Aim: among 9 sheets that contain hafnium, find one with an ionisation energy of 5.66 eV, within 0.02 eV. Candidates are calculated one by one with PBE+D3(BJ) in VASP 6.6.1.

Earlier calculations already provide the mean nearest-neighbour distances of the candidates, shown here:

```
candidate           form  mean nearest-neighbour distance (Å)
ZrHf2Se4S2      2 layers                                 2.60
ZrHfSe4     single layer                                 2.67
ZrHfSeS3    single layer                                 2.56
HfSnSe4         2 layers                                 2.69
Zr3HfSe8        2 layers                                 2.60
ZrHf2S6         2 layers                                 2.54
Hf3Te2SeS3  single layer                                 2.63
HfSeS           3 layers                                 2.58
Hf2SnSe3S3      2 layers                                 2.59
```

The choice is guided by earlier results for sheets that contain hafnium: a larger mean nearest-neighbour distance has mostly come with a lower ionisation energy.

ZrHfSe4 comes first. Its ionisation energy is 5.48 eV. Since the result falls short of the target, the next candidate is chosen with a smaller mean nearest-neighbour distance. This is Hf3Te2SeS3, with a mean nearest-neighbour distance of 2.63 Å, and its calculation yields 4.86 eV. The result for Hf3Te2SeS3 moved away from the target, against the rule of thumb, so mean nearest-neighbour distance is not all that counts. The search goes on. To go up, the next choice is ZrHf2S6, whose mean nearest-neighbour distance of 2.54 Å is smaller. It gives 6.33 eV. From the last two results, a straight line points to a mean nearest-neighbour distance near 2.58 Å. HfSeS is nearest among those left, with 2.58 Å, and gives 5.67 eV. The result meets the target of 5.66 eV, which ends the search with this crystal.